This entry tracks a search over biaxial strain in the (0001) plane for Zn2SeS (P3m1). The target is a band gap of 2.607 eV within 0.010 eV, and each run uses GLLB-SC in GPAW 26.7.0. No relaxation was part of these runs. The structures had already been relaxed with PBEsol. Of all possible settings, only 0, +1.5, +3 and +4.5 % can be used in a run.

At 0 %, the first calculation returns 2.650 eV. With the starting run at the edge of the range and its value too high, all remaining candidates lie on one side. Result for +3 %: 2.602 eV. That is within tolerance, so the search stops here.